This part concerns MoB2 (P6_3/mmc). Using PET-OMAD-S calculations in UPET, I search for the pressure at which its lattice parameter c is 13.71 Å, give or take 0.02 Å. My runs are restricted to 0, 4, 8 and 16 GPa.

I started at 8 GPa, which gives 13.75 Å. The value so far was too high. Since pressure usually shortens the lattice parameters, I moved to 16 GPa, on the side this points to, and obtained 13.66 Å. Neither 8 GPa nor 16 GPa gives a result within the tolerance, although they are neighbouring settings and the target of 13.71 Å lies between their results. The nearest I can get is 8 GPa, with 13.75 Å. By a straight line between the two results, the target would be reached at about 11.6 GPa.